The question is which of the 11 crystals of three elements reaches a mean nearest-neighbour distance of 1.99 Å within 0.03 Å. Each candidate gets its own calculation with PBEsol in VASP 6.6.1.

The mean atomic mass of each candidate is already known:

| candidate | mean atomic mass (u) |
|---|---|
| ZrMo2O8 (C2/m) | 37 |
| NbW3O8 (Cmmm) | 64 |
| Si4SnC (Imm2) | 41 |
| SrSiSb (R3) | 79 |
| ScNbF8 (Amm2) | 29 |
| Nb4CN2 (I-4m2) | 59 |
| MgZn2O3 (P6_3mc) | 34 |
| K5AuAs2 (P6_3/mmc) | 68 |
| Mn3Te2Se (Imm2) | 83 |
| In4Cu5Sn (Cm) | 90 |
| Ca3BiN (Pm-3m) | 69 |

For crystals of three elements, earlier results link mean atomic mass and mean nearest-neighbour distance. A higher mean atomic mass usually comes with a larger mean nearest-neighbour distance. The next candidate is chosen on this basis.

1. Mn3Te2Se goes first and gives 2.58 Å.
2. The result is above the target, so a crystal with a lower mean atomic mass comes next. This is Si4SnC, with 41 u. Its result is 2.20 Å.
3. The result lies above the target. Next is ScNbF8, with a lower mean atomic mass of 29 u. It gives 1.95 Å.
4. The linear estimate from the last two results is a mean atomic mass of about 31 u. Among the remaining candidates, MgZn2O3 is nearest, with 34 u. The result is 1.97 Å.

This crystal is the one sought. No further candidates need checking.